Using PBE in the unnamed code, we look for the strain along [11-20] under uniaxial stress that brings the density of AlCo3 (P-3m1) to 7.36 g/cm³, within 0.01 g/cm³. Keep in mind, though, that runs are possible at -3, -2, -1 and 0 % and nowhere in between.

Beginning at 0 %, the result is 7.32 g/cm³.

The value so far is too low, and since stretching a crystal usually lowers its density, the next setting to try is -1 %, which gives 7.36 g/cm³. So we have hit the target of 7.36 g/cm³ within the tolerance, and it took two runs in total.